## Finding the share of Ga replaced by In that gives Ga6As5P (Cm) its target formation energy

This search fixes the share of Ga replaced by In for which Ga6As5P (Cm) reaches a formation energy of -0.232 eV/atom, give or take 0.004 eV/atom. Calculations: SevenNet-0, SevenNet. We can run the calculations only at 0, 16.7, 50, 83.3 and 100 %.

The run at 50 % gives -0.279 eV/atom. The result lies below the target. To find out which way to go, we run at 100 % and get -0.225 eV/atom. The runs at 50 % and 100 % enclose the target. At 83.3 %, between the two, we obtain -0.244 eV/atom. Neither 83.3 % nor 100 % gives a result within the tolerance of the target value, although -0.232 eV/atom lies between them and the two settings are neighbours. 100 % is closer, at -0.225 eV/atom. Drawing a straight line between the two results, the target falls at about 94 %.